The search looks among 9 crystals that contain selenium for one with a minimum direct gap of 2.573 eV, to within 0.070 eV. Candidates are calculated one after the other with r2SCAN+D4 in the unnamed code. Structural relaxation was done beforehand with r2SCAN, a different method from that of the calculations themselves.

Below, each candidate is listed with its mean atomic mass, which is known beforehand.

| candidate | structure | mean atomic mass (u) |
|---|---|---|
| Cd6TeSe2S3 | Cm | 88.0 |
| ZnGaAgSe3 | Cm | 80.0 |
| ZnSe | wurtzite | 72.2 |
| BeCd2Se3 | Cc | 78.5 |
| AlGaCdSe4 | I-4 | 75.0 |
| CaMg3Se4 | Cm | 53.6 |
| CdSe | R3m | 95.7 |
| Cd2SeS | R3m | 84.0 |
| MgZnSe2 | P3m1 | 61.9 |

Earlier results for crystals that contain selenium show that those with a higher mean atomic mass mostly have a smaller minimum direct gap. This guides the choice of the next candidate.

The first candidate is CdSe, with a minimum direct gap of 1.070 eV. Too low, so MgZnSe2 is tried next, with a lower mean atomic mass of 61.9 u. Its result is 2.240 eV. A straight line through the last two results puts the target at a mean atomic mass of about 52.3 u. Among the crystals left, CaMg3Se4 comes nearest, at 53.6 u, and gives 3.195 eV. The search ended without a match. Judging by the results so far and the rule that guided the search, the wanted crystal should have a mean atomic mass between 53.6 u and 61.9 u, but none of the untried candidates falls in that range. The closest result was that of MgZnSe2, at 2.240 eV.